# Looking among films with (010) faces for a given ionisation energy

Among 15 films with (010) faces, we look for one with an ionisation energy of 7.3 eV, to within 0.1 eV. Each candidate is calculated in turn with PBEsol, using the unnamed plane-wave code.

For each candidate the band gap is known from earlier calculations, and the values are as follows.

| candidate | crystal structure | film | band gap (eV) |
|---|---|---|---|
| Al2GaBSb2As2(010) | Cm | 10.0 Å | 0.64 |
| BaZnF4(010) | Cmc2_1 | 21.8 Å | 4.63 |
| AlGa2In3As3P3(010) | Cm | 12.2 Å | 0.97 |
| GaIn2AsP2(010) | Cc | 6.2 Å | 0.42 |
| Ta2O5(010) | Cmmm | 19.5 Å | 0.94 |
| Al5As2P3(010) | Imm2 | 9.8 Å | 0.88 |
| LaSi(010) | Pnma | 4.0 Å | 0.24 |
| MgSc2GeO6(010) | P2_1/c | 8.0 Å | 3.02 |
| NbGaO4(010) | Cmmm | 13.4 Å | 1.89 |
| AlGa3As2P2(010) | Cm | 5.9 Å | 0.25 |
| HfTiSe4(010) | Pc | 6.5 Å | 1.04 |
| K4HfCS6(010) | Imm2 | 11.3 Å | 1.73 |
| Mg2CdSe3(010) | Cc | 6.3 Å | 2.27 |
| GaSbP2(010) | Ima2 | 9.6 Å | 0.53 |
| ZrTiPb2O6(010) | Amm2 | 4.0 Å | 1.35 |

For films with (010) faces, earlier results suggest that where the band gap is larger, the ionisation energy is mostly higher as well. That points us toward the next candidate.

1. Our first choice is MgSc2GeO6(010). The result is 6.3 eV.
2. The value falls short, so we go to BaZnF4(010), whose band gap of 4.63 eV is larger. We obtain 7.3 eV.

With this crystal the target of 7.3 eV is met, and the search ends after two runs.